### Setting the pressure to obtain a target density for Al2GaInN4 (P-6m2)

Using the unnamed code and r2SCAN, we look for the pressure at which the calculated density of Al2GaInN4 (P-6m2) equals 5.40 g/cm³, allowing a deviation of 0.01 g/cm³. You are limited to the settings 0, 2, 4, 6 and 8 GPa, and no runs can be made at values in between.

The first calculation, at 2 GPa, yields 5.34 g/cm³. Our current result is too low, and we know that pressure raises the density. This tells us which side of the range to search, and the next run, with 4 GPa, gives 5.40 g/cm³. That is close enough to the target of 5.40 g/cm³, and the search stops after two runs.